We seek, among 10 single layers, one with an ionisation energy of 6.67 eV (tolerance 0.05 eV). Candidates are calculated one by one with WC in SIESTA. Before these calculations, the structures were relaxed with PBEsol.

We begin with the band gap of each candidate, known from earlier calculations.

| candidate | band gap (eV) |
|---|---|
| BiSbTeSe2 | 0.908 |
| MoSe2 | 1.603 |
| MgNiBr3Cl | 0.908 |
| Ge5SnSe8S4 | 0.170 |
| MnPO3 | 1.274 |
| WMo3Se8 | 1.601 |
| WMoSe4 | 1.626 |
| ZrSnS4 | 0.165 |
| Sn3Se4S2 | 0.884 |
| NiPO3 | 0.885 |

Earlier results for single layers show that those with a larger band gap mostly have a lower ionisation energy. This guides the choice.

The first candidate is NiPO3. Its ionisation energy comes out at 7.24 eV.

Since the value exceeds the target, we choose a larger band gap: MnPO3 (1.274 eV), which gives 6.68 eV.

This crystal therefore meets the requirement, which ends the search.